I ask at which biaxial strain in the (0001) plane the in-plane stress of Ga5Sb3As2 (R3m) reaches 1.0 GPa, within 0.2 GPa, and answer it with SevenNet-l3i5+D3(BJ) calculations in SevenNet. I can only run calculations at the following settings: -2, -1, +1 and +2 %.

The first run, at −2 %, gives −2.2 GPa. Because more stretching needs more tensile stress, a value that is too low tells me which side to search. I choose −1 % and obtain −1.1 GPa. On a straight line through the last two runs the target lies at about +0.9 %, so I go to +1 %, the nearest setting on offer. It gives 1.0 GPa. This result lies close enough to 1.0 GPa, and the search ends after three runs.